The thickness of a film with (11-20) faces at which Al2SbAs (R3m) reaches a given ionisation energy

To find the thickness of a film with (11-20) faces at which Al2SbAs (R3m) has an ionisation energy of 5.10 eV (within 0.01 eV), calculations were run with LDA using Quantum ESPRESSO. Calculations exist at 6.2, 10.4, 14.6 and 18.7 Å. Settings in between were not run.

The first setting tried is 18.7 Å, and the result is 5.04 eV. The first run used a setting at one end of the available range, and its value came out too low. Only settings on one side of it remain, so the next run uses 14.6 Å. It gives 5.10 eV. This is within the tolerance, and the search ends after two runs.